Problem: at which pressure does the volume per atom of W3Si4Ge2 (Cm) reach 13.847 Å³, within 0.020 Å³? Calculations with r2SCAN in VASP answer this. Only the following settings are available for calculation: 0, 2, 4 and 8 GPa.

The search begins at 0 GPa, where the value is 13.966 Å³. The last result is too high, and pressure lowers the volume per atom. Accordingly, 2 GPa is tried next. It yields 13.841 Å³. The result lies within the tolerance, and the search stops here, after two runs.